**Finding the thickness of a film with (100) faces at which Co2C (Pnnm) reaches a target work function**

To locate the thickness of a film with (100) faces at which Co2C (Pnnm) attains a work function of 4.89 eV within 0.01 eV, we performed PBEsol calculations in GPAW at several settings. Within the present set of calculations, the setting can take only the values 4.3, 6.5, 8.6 and 10.8 Å, and values in between are not accessible.

The first run, at 10.8 Å, gives 4.79 eV. The extreme setting used in the first run produced a value that was too low, which leaves only one side of the range open. The run with 8.6 Å follows and gives 4.82 eV.

The change moved the value toward the target without reaching it. The next run is therefore made further on, at 6.5 Å, and yields 4.84 eV. The last step went in the right direction but not far enough, so we continue further to 4.3 Å, which gives 4.89 eV. With this value inside the tolerance, the search is complete after four runs.

For reference, all runs are summarized below in the order in which they were made.

| thickness (Å) | work function (eV) |
|---|---|
| 10.8 | 4.79 |
| 8.6 | 4.82 |
| 6.5 | 4.84 |
| 4.3 | 4.89 |